Among 12 lead-doped crystals, I looked for one with a substitution energy of 1.70 eV within 0.08 eV, calculating the substitution energy with PBE+D3(BJ) in the unnamed plane-wave code for one candidate at a time. The change in volume per atom of every candidate is known from earlier calculations and is given in the following table.

| candidate | crystal structure | defect | change in volume (%) |
|---|---|---|---|
| BiSbTe2Se | Cm | Pb-doped, cell of 30 atoms | −0.39 |
| GaIn3Te2Se2 | P3m1 | Pb-doped, cell of 32 atoms | 0.98 |
| LiTi3S6 | P-3m1 | Pb-doped, cell of 30 atoms | 3.79 |
| InTe | P6_3/mmc | Pb-doped, cell of 32 atoms | 0.63 |
| Ga2In2Se3S | P3m1 | Pb-doped, +1% biaxial strain in the (0001) plane, cell of 32 atoms | 0.86 |
| Ga3InSe2S2 | P3m1 | Pb-doped, cell of 32 atoms | 1.34 |
| As2Te3 | C2/m | Pb-doped, cell of 30 atoms | 1.44 |
| Al8Se7S | Cm | Pb-doped, cell of 32 atoms | 1.23 |
| Ga3InS4 | P3m1 | Pb-doped, cell of 32 atoms | 1.23 |
| Ga3InSe3S | P3m1 | Pb-doped, +2% biaxial strain in the (0001) plane, cell of 32 atoms | 0.77 |
| SbI3 | R-3 | Pb-doped, −0.5% biaxial strain in the (0001) plane, cell of 32 atoms | −0.10 |
| GaInS2 | R3m | Pb-doped, cell of 28 atoms | 1.63 |

I chose candidates using a trend seen in earlier results for lead-doped crystals: those with a larger change in volume per atom mostly also have a higher substitution energy. The search opened with Pb-doped Ga3InSe2S2, which yielded 1.57 eV. The value falls short of the target. I therefore chose a candidate with a larger change in volume per atom, namely Pb-doped As2Te3 (1.44 %), and obtained 0.01 eV. The calculation for Pb-doped As2Te3 departs from the rule of thumb, moving away from the target. Other factors besides the change in volume per atom evidently play a role. I proceeded with the search. Since the result is below the target, the next candidate was Pb-doped LiTi3S6, with a larger change in volume per atom of 3.79 %. This gave 4.97 eV. That is too high. Moving to a smaller change in volume per atom, I calculated Pb-doped GaInS2, whose change in volume per atom is 1.63 %, and found 1.62 eV. This matches the target of 1.70 eV within the tolerance, so the search ended here after four runs.